Let's find which biaxial strain in the (001) plane brings the density of Si5Ge (Cm) to 2.600 g/cm³, within 0.007 g/cm³. The calculations use PET-OMAD-S in UPET 0.3.1. Runs exist for -1.2, 0, +1.2 and +2.4 %. Those are the only settings we can pick from.

At 0 %, the first calculation comes out at 2.688 g/cm³. The value so far is too high. We know that stretching a crystal usually lowers its density, so the next setting should lie on the side that corrects this. That points to +1.2 %, which gives 2.642 g/cm³. A straight line through the last two results hits the target at roughly +2.3 %. The nearest setting to that is +2.4 %, which gives 2.597 g/cm³. That is within the tolerance, so the search ends here, after three runs.